## Search among tin-doped crystals for a given substitution energy

Among 10 tin-doped crystals, one with a substitution energy of 2.273 eV, within 0.100 eV, was sought by calculating candidates in sequence with VASP and r2SCAN. The distance to the site's neighbours of each candidate is known from earlier calculations and is listed in the following table.

```
candidate,crystal structure,defect,mean distance to neighbours (Å)
Al3As2P,I-4m2,"Sn-doped, cell of 30 atoms",2.5993
GaCuS2,R-3m,"Sn-doped, cell of 28 atoms",2.6238
Al3AsPN,Imm2,"Sn-doped, cell of 30 atoms",2.4986
CaAl2,cubic Laves,"Sn-doped, cell of 24 atoms",2.9312
Zr2TaC2N,I4/mmm,"Sn-doped, cell of 30 atoms",2.3190
SrYPb6,Fm-3m,"Sn-doped, cell of 32 atoms",3.4547
FeSi,CsCl type,"Sn-doped, cell of 32 atoms",2.4669
SiTe2,–,"Sn-doped, sheet, cell of 24 atoms",2.7671
GaIn2Sb2As,P3m1,"Sn-doped, cell of 24 atoms",2.7303
Al3GaSb3As,R3m,"Sn-doped, cell of 32 atoms",2.8193
```

Earlier results for tin-doped crystals show that those with a larger distance to the site's neighbours mostly have a lower substitution energy, and I used this to guide the choice.

I began with Sn-doped GaCuS2, which gave 0.477 eV. The value was too low. Sn-doped Zr2TaC2N has a smaller distance to the site's neighbours (2.3190 Å) and gave 5.865 eV. I estimated the required distance to the site's neighbours at about 2.5222 Å with a straight line through the last two points. Sn-doped Al3AsPN, at 2.4986 Å, was the closest match left and gave 2.271 eV. With this result inside the tolerance, this crystal is the one sought, found after three runs.